The question was at which share of O replaced by N the density of states near the Fermi level of CuO (P4_2/mmc) comes to 0.510 states/eV per atom, within 0.006 states/eV per atom. I answered it by calculations with AM05 in SIESTA. The calculations used crystal structures that had previously been relaxed with r2SCAN. Only the settings 0, 6.25, 12.5 and 25 % can be run, and no values in between.

A first run at 12.5 % gave a value of 0.498 states/eV per atom. This value is too low. As one run does not show which way to go, I tried 0 % next, which gave 0.559 states/eV per atom.

The results at 0 % and 12.5 % bracket the target. The next run, at 6.25 % between them, gave 0.528 states/eV per atom. The search ends without a suitable setting. Between the neighbouring settings 6.25 % and 12.5 %, the results enclose 0.510 states/eV per atom, yet both fall outside the tolerance. The nearest is 12.5 %, at 0.498 states/eV per atom, and linear interpolation places the target at roughly 10.0 %.

The runs described above are listed below in the order in which they were made.

| share replaced (%) | DOS within 0.4 eV of the Fermi level (states/eV per atom) |
|---|---|
| 12.5 | 0.498 |
| 0 | 0.559 |
| 6.25 | 0.528 |